Finding the right pressure for a chosen minimum direct gap in AlGa3O6 (Cm)

Calculations with PBE0@PBE, run in GPAW 26.7.0, are used to find the pressure that brings the minimum direct gap of AlGa3O6 (Cm) to 5.526 eV, allowing 0.030 eV either way. The structures used here come from an earlier relaxation with PBEsol, a different method from the one used for the values. Any answer has to come from a short list, since runs are available at 0, 3, 6, 9 and 12 GPa and nowhere in between.

Starting at 0 GPa, we obtain 5.253 eV. The search began at an extreme setting, and the result came out too low. That leaves settings on one side only. Trying 3 GPa next gives 5.391 eV. Drawing a straight line through the two most recent results puts the target near 5.9 GPa. We run at 6 GPa, the closest setting on offer, and get 5.519 eV. Close enough to the target of 5.526 eV, that result ends the search.